Using VASP and PBEsol, we sought the biaxial strain in the (0001) plane at which the minimum optical phonon frequency of TeO3 (R-3c) comes to 189 cm⁻¹, with a tolerance of 1 cm⁻¹. The possible settings are -4.5, -3, -1.5 and 0 %, and no others.

The first run, at 0 %, gives 198 cm⁻¹.

With the first run at an extreme setting and its value too high, the search can only continue to one side. -3 % gives 194 cm⁻¹.

The step helped but fell short. A run further on, at -4.5 %, gives 189 cm⁻¹.

This lies close enough to the target of 189 cm⁻¹, and the search is complete after three runs.